Using UPET 0.3.1 with PET-MAD-S 1.6, the search determines the biaxial strain in the (001) plane at which the volume per atom of LiInIr4O8 (F-43m) equals 12.124 Å³, within a tolerance of 0.020 Å³. Runs are possible only at the following settings: -2, -1, 0, +1 and +2 %.

Starting at 0 %, the workflow obtains 11.973 Å³. The latest result is too low. The next setting is taken from the side indicated by the fact that stretching a crystal usually gives it more volume, so the search proceeds to +2 %, where the value is 12.136 Å³. This meets the target within the allowed tolerance, and the search ends with two runs in total. An interpolation between the calculated points places the exact value of 12.124 Å³ at about +1.85 %.